# A crystal with a chosen ionisation energy among films that contain yttrium

Target: an ionisation energy of 4.6 eV, within 0.1 eV. The candidates are 8 films that contain yttrium. Their ionisation energy is calculated one by one with HSE06@PBE in GPAW 26.7.0. The crystal structures were relaxed beforehand with LDA. The table below shows the band gap for each candidate. These values come from earlier calculations.

| candidate | crystal structure | film | band gap (eV) |
|---|---|---|---|
| Y3C2Br(11-20) | P-3m1 | 7.2 Å | 1.09 |
| YAgSe2(11-20) | P3m1 | 8.3 Å | 2.75 |
| YBiTeO2(100) | I4mm | 7.8 Å | 1.95 |
| YClO(101) | P4/nmm | 9.9 Å | 5.87 |
| LaYO3(010) | P2_1/m | 3.7 Å | 4.54 |
| Y2Ga5In3N10(11-20) | – | 8 Å, Y at the surface | 2.30 |
| YAlO3(11-20) | P3m1 | 9.9 Å | 4.39 |
| NaYAsBr(11-20) | R3m | 16.5 Å | 2.32 |

The candidates are films that contain yttrium. For such films that contain yttrium, earlier results link a larger band gap with a higher ionisation energy in most cases. The choice relies on this link.

A first calculation for YBiTeO2(100) gives 4.3 eV. The value falls short. A larger band gap should help. Y2Ga5In3N10(11-20) has 2.30 eV and gives 4.4 eV. The last two results define a straight line. It reaches the target at a band gap of roughly 3.00 eV. YAgSe2(11-20), at 2.75 eV, is the nearest remaining crystal. It yields 5.8 eV. The last two results suggest, on a straight line, a band gap of about 2.36 eV. The nearest candidate still open is NaYAsBr(11-20) (2.32 eV). Its result is 4.6 eV. This crystal is the one sought. The search ends.